A crystal with a chosen lattice thermal conductivity at 300 K from among crystals of space group R3m

Among 9 crystals of space group R3m, we look for one whose lattice thermal conductivity at 300 K comes to 32 W/(m K) within 4 W/(m K), calculating the lattice thermal conductivity at 300 K with PET-OMat-S in UPET 0.3.1 for one candidate after another. The candidates are listed below together with their mean atomic mass, which is known already.

| candidate | mean atomic mass (u) |
|---|---|
| GaBAs2 | 58 |
| B7Sb2As2P3 | 40 |
| Ga7Sb2As2P3 | 70 |
| Al2Ga3N5 | 33 |
| ScInN2 | 47 |
| Al2Ga3As5 | 64 |
| Al2Ga3Sb5 | 87 |
| In5SbAs3P | 95 |
| Al2Ga3P5 | 42 |

Earlier results for crystals of space group R3m show that those with a higher mean atomic mass mostly have a lower lattice thermal conductivity at 300 K. This guides the choice among the candidates.

The search starts with Al2Ga3P5, and the result is 42 W/(m K). The value is above the target, and the next candidate is therefore GaBAs2, whose mean atomic mass of 58 u is higher. Its result is 32 W/(m K). This is the crystal that was sought, and the search ends here.